Biaxial strain in the (0001) plane required for a given c-axis lattice thermal conductivity at 300 K of GaN (wurtzite)

For GaN (wurtzite), the biaxial strain in the (0001) plane is varied until the c-axis lattice thermal conductivity at 300 K equals 218 W/(m K) within 2 W/(m K). Each run uses PET-OMAD-S in UPET. Only the settings -0.75, 0, +0.75 and +1.5 % are accessible to the calculations.

The first run, at +0.75 %, gives 186 W/(m K). Below target. To find the direction, the next run is made at −0.75 %, which gives 217 W/(m K). With this result inside the tolerance of the target, the search is complete.